Screening crystals of three elements for a target effective electron mass

The candidates are 10 crystals of three elements. The goal is an effective electron mass of 0.75 mₑ, within 0.02 mₑ. Each candidate is calculated separately with PBE in SIESTA.

Earlier calculations give the minimum direct gap for every candidate. They are listed below.

```
candidate     structure  minimum direct gap (eV)
Li2ZrO3            C2/c                     3.84
RbTlF4           P4/mbm                     2.70
TiPtSi     half-Heusler                     1.74
K2Ge2Se5         P2_1/m                     1.84
Na3Ag2Cl5          R-3m                     2.85
In2Ge2O7          Fd-3m                     0.85
CuRhO2             R-3m                     0.94
Y2CdS4            I-42d                     1.68
Al4AsP3            Amm2                     1.48
Zn2SeS               Cm                     1.72
```

For crystals of three elements, earlier results show a trend. Where the minimum direct gap is larger, the effective electron mass is mostly larger. The choice of candidates follows this trend. CuRhO2 is calculated first. It gives 0.51 mₑ. The value falls short of the target. A crystal with a larger minimum direct gap is chosen next: K2Ge2Se5, at 1.84 eV. It gives 0.35 mₑ. The result for K2Ge2Se5 moved away from the target, against the rule of thumb. So the minimum direct gap is not all that counts. The search continues. Since the value is too low, the next crystal needs a larger minimum direct gap. Li2ZrO3 has a minimum direct gap of 3.84 eV. Its calculated value is 0.76 mₑ. This crystal is the one that was looked for. The search ends here.